This report covers a search among 12 crystals of three elements for a maximum zone-centre phonon frequency without LO shift of 181 cm⁻¹ within 20 cm⁻¹. Each candidate is calculated separately with PET-OMat-S+D3(BJ) in UPET 0.3.1.

Table of mean nearest-neighbour distances for all candidates, taken from earlier calculations:

| candidate | mean nearest-neighbour distance (Å) |
|---|---|
| Al4AsP3 (Amm2) | 2.3714 |
| As3PSe6 (Pm) | 2.4760 |
| Gd2SO2 (P-3m1) | 2.4136 |
| TiZnO3 (Pna2_1) | 1.9120 |
| TiPbBr6 (R3) | 2.5788 |
| InAuBr4 (C2/m) | 2.7205 |
| Ga3Te2Se (Cm) | 2.5266 |
| HfSiO4 (Cmmm) | 1.8511 |
| Zn2BeS3 (P3m1) | 2.2048 |
| GeSn2N4 (Pm) | 1.9477 |
| TiPBr (P3m1) | 2.4859 |
| AlInSe3 (R3c) | 2.5604 |

Guiding rule, from earlier results for crystals of three elements: the mean nearest-neighbour distance and the maximum zone-centre phonon frequency without LO shift mostly move in opposite directions, so a larger mean nearest-neighbour distance points to a lower maximum zone-centre phonon frequency without LO shift.

The search begins with TiPBr, for which the result is 378 cm⁻¹.

Too high. Moving to a larger mean nearest-neighbour distance, InAuBr4 (2.7205 Å) is calculated and yields 183 cm⁻¹.

The value agrees with 181 cm⁻¹ within tolerance, which identifies this crystal as the one being searched for.